Finding the pressure that gives B2PN (Pmm2) a wanted band gap

Question: what pressure gives B2PN (Pmm2) a band gap of 0.243 eV, within 0.010 eV? Runs at several settings with PBE+D3(BJ) in Quantum ESPRESSO answer it. Possible runs are restricted to the settings 0, 0.5, 1 and 1.5 GPa.

We start at 0 GPa and obtain 0.508 eV. First run: extreme setting, value too high. Only the settings on one side remain, so 0.5 GPa comes next. Result: 0.409 eV. A linear estimate through the two latest runs points to about 1.34 GPa. Taking the nearest setting, 1.5 GPa, we obtain 0.244 eV. The result falls within the tolerance. No further runs are needed.